In this part I wanted to find out which of 14 films with (100) faces that contain iridium has a work function of 4.13 eV, within 0.09 eV. I calculated the work function for one candidate at a time with PBE in VASP 6.6.1. Earlier calculations give the mean nearest-neighbour distance for every candidate. I list them below.

| candidate | crystal structure | film | mean nearest-neighbour distance (Å) |
|---|---|---|---|
| RhIrO4(100) | Cmmm | 6.4 Å | 1.96 |
| IrO2(100) | rutile | 9.1 Å | 1.97 |
| IrSnO4(100) | Cmmm | 10.0 Å | 2.00 |
| PtIrO4(100) | P-42_1m | 6.9 Å | 1.97 |
| Zr2Al3Ir3(100) | – | 8 Å, Ir at the surface | 2.56 |
| IrTe2(100) | – | 10 Å, Te at the surface | 2.61 |
| Co3Ni2RhIr2(100) | – | 10 Å, Rh at the surface | 2.50 |
| AlCo3Ni2Ir2(100) | – | 10 Å, Al at the surface | 2.47 |
| LaIrSi3(100) | I4mm | 6.4 Å | 2.54 |
| TaIrSi2(100) | Pmn2_1 | 10.3 Å | 2.48 |
| MgMn2Ir(100) | Ama2 | 6.7 Å | 2.67 |
| IrMo(100) | Pmma | 11.1 Å | 2.67 |
| NiIrSiGe(100) | Pmn2_1 | 5.3 Å | 2.34 |
| HfIrSi2(100) | Pmn2_1 | 6.1 Å | 2.51 |

I chose the next candidate based on earlier results for films with (100) faces that contain iridium, where a larger mean nearest-neighbour distance usually comes with a smaller work function.

I began the search with HfIrSi2(100) and obtained 4.40 eV. Because the result was too high, I looked for a larger mean nearest-neighbour distance and chose IrTe2(100) at 2.61 Å. I got 4.72 eV. With IrTe2(100), the search moved away from the target instead of closer, so the mean nearest-neighbour distance is not all that counts. I still went on with the search. Since the result was above the target, I moved to a larger mean nearest-neighbour distance and tried MgMn2Ir(100) (2.67 Å), which gave 4.17 eV. This crystal matches the target of 4.13 eV within the tolerance, which ended my search.